Target: density of Cu2HgSnSe4 (I-42m) equal to 6.499 g/cm³, tolerance 0.008 g/cm³. Variable: biaxial strain in the (001) plane. Method: PBEsol. Program: SIESTA 5.4.2. Runs are available only at the following settings: -1.2, 0, +1.2 and +2.4 %.

Run 1, at 0 %: 6.484 g/cm³. Because stretching a crystal usually lowers its density, and the value obtained so far is too low, the search moves to −1.2 %. This run gives 6.523 g/cm³. Since the target of 6.499 g/cm³ lies between the results for the adjacent settings −1.2 % and 0 %, and neither is within the tolerance, the search stops here. Best result: 0 %, with 6.484 g/cm³. The straight line joining both results crosses the target at roughly −0.5 %.